Setting the mean nearest-neighbour distance of SnGeSiC (R3m) by variation of biaxial strain in the (0001) plane

At which biaxial strain in the (0001) plane does the mean nearest-neighbour distance of SnGeSiC (R3m) reach 2.1074 Å, within 0.0010 Å? This is determined by calculations with PBE in CP2K. Calculations can be carried out at -3, -2, -1 and 0 % and at no other settings.

At 0 %, 2.1155 Å is obtained. The value so far is too high. Since stretching a crystal usually moves its atoms apart, the next setting was taken on the side this indicates: -1 %, which gave 2.1069 Å. The value is within the tolerance, and the search was stopped here, after two runs.